At which share of P replaced by As does the lattice parameter b of CdGeP2 (R3m) reach 4.0763 Å, within 0.0080 Å? We answer this with a series of PBEsol calculations in GPAW. Only the settings 0, 37.5, 50, 87.5 and 100 % were available for the calculations, and any answer must be drawn from them.

We begin at 87.5 %, which yields 4.1581 Å. This is too high, and a single run does not show which way to go, so a second run is made at 50 %. It gives 4.1043 Å.

The straight line through the two latest points crosses the target at about 30 %, and the nearest available setting, 37.5 %, yields 4.0716 Å. This meets the target of 4.0763 Å within the tolerance, and the search stops.

The following table summarizes each of the runs described above, listed in the order they were made.

| share replaced (%) | b (Å) |
|---|---|
| 87.5 | 4.1581 |
| 50 | 4.1043 |
| 37.5 | 4.0716 |